## Finding the biaxial strain in the (0001) plane that gives GaSe (R3m) a chosen volume per atom

At which biaxial strain in the (0001) plane does the volume per atom of GaSe (R3m) come to 24.90 Å³, within 0.06 Å³? This is answered with r2SCAN+D3(BJ) in GPAW. The calculations cover only the settings -1.2, 0, +1.2 and +2.4 %.

The first setting is 0 %. It gives 24.47 Å³.
So far the value is too low. It is known that stretching a crystal usually gives it more volume. The search therefore moves to +1.2 %, which gives 24.87 Å³.
The result is close enough to the target. The search took two runs.